The goal is an elastic constant C13 of 59 GPa, within 1 GPa, among 9 crystals that contain yttrium. We calculate candidates one by one with PET-OMat-S in UPET 0.3.1. Previous calculations supply the volume per atom for all candidates. We list them here.

| candidate | structure | volume per atom (Å³) |
|---|---|---|
| Y2Sc2InN5 | R3m | 13.08 |
| Y2MnIrPb2 | P-4m2 | 23.76 |
| YAlP2 | P3m1 | 25.82 |
| Y2TiGe2 | P4/mbm | 21.86 |
| NaYInAg | P4mm | 25.50 |
| CsYHf2O6 | P4/mmm | 14.12 |
| Y2MnFePb2 | P-4m2 | 23.62 |
| Y2AsN | P3m1 | 24.83 |
| YScIn2N4 | P4mm | 13.15 |

For crystals that contain yttrium, earlier results link a larger volume per atom to a lower elastic constant C13 in most cases, and we pick candidates accordingly.

For NaYInAg, the first candidate, we get 21 GPa. Too low, so we pick Y2TiGe2, with a smaller volume per atom of 21.86 Å³, and get 59 GPa. This crystal matches the target of 59 GPa, and the search ends.